For Al2NiCu (P4/mmm) I look for the biaxial strain in the (100) plane that brings the maximum zone-centre phonon frequency without LO shift to 332.45 cm⁻¹ within 0.90 cm⁻¹. The runs are MACE-MPA-0 calculations done in MACE. The available settings are limited to -1, -0.5, 0, +0.5 and +1 %. No other settings can be run.

At 0 % the result is 327.60 cm⁻¹. The value is below the target. A single run does not tell me the direction, so I try +0.5 % next and get 322.89 cm⁻¹. The linear estimate through the last two points is −0.51 %. Taking the nearest available setting, −0.5 %, I obtain 332.08 cm⁻¹. That meets the target: at −0.5 % the value is 332.08 cm⁻¹, after three runs in all.

The following table collects the runs I have described, kept in the order I ran them.

| strain (%) | max. phonon at Γ, no LO shift (cm⁻¹) |
|---|---|
| 0 | 327.60 |
| 0.5 | 322.89 |
| −0.5 | 332.08 |